We want the biaxial strain in its plane at which CrMoGe2Te6 (single layer) has a maximum atomic spin moment of 2.88 μB, within 0.01 μB. To find it, runs are made with LDA in GPAW. The geometries were not relaxed with the method used here but beforehand with PBE. Only the settings -2, -1, 0, +1 and +2 % are available for calculation.

We begin at 0 %, which gives 2.91 μB.

The value is too high. A single run cannot tell us in which direction to move, so we try +2 % next, which gives 2.96 μB.

From the last two runs, a linear estimate places the target near −1.2 %. The run at −1 %, the nearest available, yields 2.88 μB.

This is within the tolerance of the target, and the search is complete.